# A screen of crystals that contain vanadium by shear modulus

The task is to find, among 9 crystals that contain vanadium, one with a shear modulus of 158.9 GPa, to within 4.0 GPa. Each candidate is calculated separately with PET-OMAD-S in UPET. The table below lists the formation energy of each candidate, taken from earlier calculations.

| candidate | structure | formation energy (eV/atom) |
|---|---|---|
| HfVWC3 | P3m1 | −0.475 |
| TiVGe4 | F222 | −0.385 |
| ScNbVMo | Pm | 0.133 |
| Ta2NbVC4 | Pmm2 | −0.601 |
| VSiC2 | P6_3mc | 0.076 |
| Ta6VC7 | Immm | −0.647 |
| V3Ge | Pm-3n | −0.382 |
| Ta4NbVN6 | P-6 | −1.265 |
| Ti3V2N5 | R-3m | −1.649 |

For crystals that contain vanadium, previous results suggest a simple guide: where the formation energy is higher, the shear modulus is mostly lower. The candidates are picked with this in mind.

1. We begin with ScNbVMo. Its shear modulus comes out as 38.0 GPa.
2. The result falls short, and the next choice is Ta4NbVN6, whose formation energy of −1.265 eV/atom is lower. It yields 170.8 GPa.
3. Because this is too high, we try Ta6VC7, which has a higher formation energy (−0.647 eV/atom), and obtain 161.0 GPa.

This is close enough to 158.9 GPa, so this crystal is the answer to the search.